### Finding the share of S replaced by Te that gives MgCdS2 (Cm) the wanted lattice parameter c

We looked for the share of S replaced by Te at which the lattice parameter c of MgCdS2 (Cm) comes to 7.76 Å, give or take 0.05 Å. All runs were done with HSE06 in the unnamed plane-wave code. The available runs cover 0, 25, 50, 75 and 100 %, and nothing in between or beyond.

Starting at 100 %, we get 7.96 Å.

An extreme setting was tried first. The value there is too high. Only one direction is left open. Setting 50 % is run next. It yields 7.50 Å.

From the last two runs, a linear estimate gives roughly 78 %. The next run is at 75 %, the nearest available, and gives 7.73 Å.

That is within the tolerance, so the search stops here.